## Locating a crystal with a specified effective electron mass among crystals that contain tin

Target: an effective electron mass of 0.83 mₑ, within 0.01 mₑ, among 10 crystals that contain tin. Candidates are calculated sequentially with PBE in GPAW with local orbitals. Before these calculations, all structures had been relaxed with PBEsol.

The minimum direct gap of each candidate is known from earlier calculations and is listed below.

| candidate | minimum direct gap (eV) |
|---|---|
| HfGe2SnO8 (I-4) | 2.385 |
| SiSnC2 (P3m1) | 2.125 |
| HfSiGeSnO8 (I-4m2) | 2.783 |
| Li4SnO4 (P-1) | 2.651 |
| LiInSn2O6 (Pmm2) | 0.971 |
| MgAg2SnS4 (I-4) | 0.750 |
| SnSiO4 (P2) | 2.360 |
| Si14GeSn (P-42m) | 0.379 |
| SiSn3C4 (P-43m) | 1.780 |
| Si3SnO8 (C2) | 3.578 |

In earlier results for crystals that contain tin, crystals whose minimum direct gap is larger mostly have an effective electron mass that is larger as well. This trend steers the search.

The search starts with MgAg2SnS4. Its effective electron mass comes out at 0.15 mₑ. The result lies below the target. We therefore move to a larger minimum direct gap and try Si3SnO8 (3.578 eV), which gives 0.83 mₑ. This crystal meets the target of 0.83 mₑ, which concludes the search after two runs.